At which pressure does the minimum direct gap of SrCaSn2O6 (Fm-3m) reach 1.614 eV, within 0.030 eV? Calculations with revTPSS in VASP 6.6.1 answer this. Only the values 0, 2.5, 5 and 7.5 GPa can be sampled in the calculations.

The first run, at 7.5 GPa, gives 2.191 eV. Run one used the outermost setting, and the value came out too high. The remaining settings are all on one side. The search moved to 5 GPa. This run gave 2.009 eV. From a straight line through the last two points, the target lies at about -0.4 GPa. The run at 0 GPa gives 1.617 eV. This is within the tolerance of the target. The search ends here.

Below is the full list of runs, in the order in which they were made.

\begin{tabular}{lr}
\hline
pressure (GPa) & minimum direct gap (eV) \\
\hline
7.5 & 2.191 \\
5 & 2.009 \\
0 & 1.617 \\
\hline
\end{tabular}